This section searches 9 crystals of space group Pm-3 for a formation energy of -0.92 eV/atom, with a tolerance of 0.05 eV/atom. The calculations use PBEsol in SIESTA 5.4.2 and proceed candidate by candidate.

The following table gives the mean nearest-neighbour distance of the candidates. The values come from earlier calculations.

| candidate | mean nearest-neighbour distance (Å) |
|---|---|
| Mo6SiGe | 2.5050 |
| SrCaPt6O8 | 2.1126 |
| Nb6AuPt | 2.6274 |
| Cr6GaPb | 2.2115 |
| Nb6AlSn | 2.6216 |
| CaMgPt6O8 | 2.0919 |
| CaPt6PbO8 | 2.1202 |
| Ta6GaPb | 2.6584 |
| V6GaPb | 2.3723 |

The choice is guided by a trend seen in earlier results for crystals of space group Pm-3. In these, the formation energy is mostly higher where the mean nearest-neighbour distance is larger.

Starting with Cr6GaPb, we obtain 0.34 eV/atom. The value lies above the target. A smaller mean nearest-neighbour distance is called for, and CaMgPt6O8, at 2.0919 Å, gives -1.10 eV/atom. A straight line through the last two results puts the target at a mean nearest-neighbour distance of about 2.1069 Å. Among the remaining candidates, SrCaPt6O8 comes nearest with 2.1126 Å, and it gives -1.23 eV/atom. With SrCaPt6O8, the search moves away from the target. The mean nearest-neighbour distance clearly does not account for everything. We proceed nonetheless. The next candidate, CaPt6PbO8, has a larger mean nearest-neighbour distance of 2.1202 Å, since the last result was too low. It gives -0.93 eV/atom. This value is close enough to the target of -0.92 eV/atom. The search among the crystals ends here.